### NaN3 (C2/m): band gap against share of Na replaced by K

Runs with PBEsol in VASP 6.6.1 are used to find the share of Na replaced by K at which NaN3 (C2/m) reaches a band gap of 3.892 eV. A deviation of up to 0.020 eV is accepted. Calculations can be done for 0, 33.3, 66.7 and 100 % and for no other setting.

We start at 66.7 %. The result is 4.281 eV.

The value is above the target. The direction is not yet known, so a second run follows at 0 %. It gives 3.899 eV. The tolerance is met, so the search ends. It took two runs in total.